Which of these 17 crystals with the Heusler structure has a minimum optical phonon frequency of 165.48 cm⁻¹, within 5.00 cm⁻¹? To find out, we calculate the minimum optical phonon frequency candidate by candidate, with PET-OMAD-S in UPET. From earlier calculations, the mean nearest-neighbour distance of each candidate is already known. The values are listed below.

```
candidate	mean nearest-neighbour distance (Å)
LiGa2Rh	2.5912
Al2CdPd	2.7567
LiAl2Ir	2.5938
LiAl2Rh	2.5881
Cd2AgAu	2.8672
HfAlNi2	2.6088
LuInPd2	2.8671
HfInAu2	2.8967
AlCu2Pt	2.5613
TiAgPd2	2.7088
LiIn2Ru	2.7836
TiTaMo2	2.7399
LiIn2Rh	2.7815
LiAl2Cu	2.5892
Al2NiRu	2.5257
ZrInCu2	2.7465
LiIn2Ir	2.7914
```

Among crystals with the Heusler structure, a larger mean nearest-neighbour distance has mostly gone together with a lower minimum optical phonon frequency in earlier results. This helps us decide which candidate to try next. We start the search with Al2NiRu and obtain 214.76 cm⁻¹. That lies above the target, so we look for a larger mean nearest-neighbour distance. The choice is HfAlNi2, whose mean nearest-neighbour distance is 2.6088 Å, and the result is 116.85 cm⁻¹. The last two results give a linear estimate. The target should lie at a mean nearest-neighbour distance of about 2.5675 Å. Among those left, AlCu2Pt is closest at 2.5613 Å. It yields 165.41 cm⁻¹. This is close enough to the target, so we have found the crystal in question.